For LiAlO2 (R-3m), a volume per atom of 7.94 Å³ is wanted, with a tolerance of 0.02 Å³. The strain along [0001] under uniaxial stress is changed from run to run, and the volume per atom is calculated each time with PET-OMat-S in UPET 0.3.1. The choice of settings is limited, since a run can be set up only at -4.5, -3, -1.5 and 0 %.

First, the calculation is run at 0 %, giving 8.26 Å³. So far the result is too high. It is known that stretching a crystal usually gives it more volume. Accordingly, -1.5 % is tried next, and 8.14 Å³ is obtained. The next setting is found with a straight line through the last two runs, which meets the target at about -4.0 %. At -4.5 %, the nearest setting available, a value of 7.93 Å³ is obtained. The result is close enough to the target, 7.94 Å³, and no further runs are needed. In total, three runs were made.

The table below summarises the runs described above, listed in the order in which they were performed.

```
strain (%)  volume per atom (Å³)
0                           8.26
-1.5                        8.14
-4.5                        7.93
```